For Zn5TeSe2S2 (R3m), runs with LDA in CP2K search for the biaxial strain in the (0001) plane that brings the minimum direct gap to 0.265 eV, within 0.006 eV. Before the calculations, each structure was relaxed with PBEsol. Runs are possible only at -0.8, 0, +0.8 and +1.6 %.

Starting at 0 % yields 0.226 eV. With the value below target and no direction yet known, a run at -0.8 % follows and yields 0.175 eV.

Following a straight line through the last two runs leads to about +0.61 %. At +0.8 %, nearest to that, the result is 0.266 eV. The target of 0.265 eV is met within the tolerance, and the search is complete after three runs.